Calculations with PBE, run in VASP 6.6.1, are used to find the pressure that gives AuSn8Sb (C222) a volume per atom of 24.9 Å³ within 0.2 Å³. Calculations are possible at 0, 2, 4 and 8 GPa and at no other settings.

The first run, at 0 GPa, gives 28.3 Å³.

The value obtained is too high. Physically, pressure lowers the volume per atom. The search accordingly proceeds to 2 GPa, with a result of 27.2 Å³.

Drawing a straight line through the last two results places the target at about 6.2 GPa. The run is made at 8 GPa, the nearest setting, and gives 25.0 Å³.

This value meets the tolerance, and no further runs are needed.